We search 13 crystals of space group P4/mmm that contain selenium for one whose density equals 8.6 g/cm³ within 0.2 g/cm³. Each candidate requires a calculation with PBEsol, carried out in VASP.

The candidates and their known mean atomic mass are as follows.

| candidate | mean atomic mass (u) |
|---|---|
| Zn2Sn2TeSe3 | 91.59 |
| SrCaSn2Se6 | 83.89 |
| MgCdTeSe | 85.82 |
| Sc2SeS | 50.24 |
| HgCdSe2 | 117.74 |
| Ge2Pb2TeSe2S | 109.66 |
| GeSnSe2 | 87.32 |
| Pt2SeS | 125.30 |
| Mg2CdSnSe4 | 74.45 |
| La2PSe | 96.94 |
| SnPbSe2 | 120.96 |
| Li4PbSe2I2 | 71.86 |
| Hg4TeSe2S | 140.00 |

For crystals of space group P4/mmm that contain selenium, earlier results indicate that a higher mean atomic mass mostly goes with a higher density, and the choice of candidates is guided by this.

For Ge2Pb2TeSe2S, taken first, the result is 7.0 g/cm³. The value is below the target, which points to a higher mean atomic mass. Accordingly, Pt2SeS (mean atomic mass 125.30 u) is calculated and gives 12.5 g/cm³. A straight line through the last two results puts the target at a mean atomic mass of about 114.21 u. Of the remaining candidates, HgCdSe2 comes nearest (117.74 u), and it gives 8.6 g/cm³. Since this is within the tolerance, this crystal is the one that was looked for.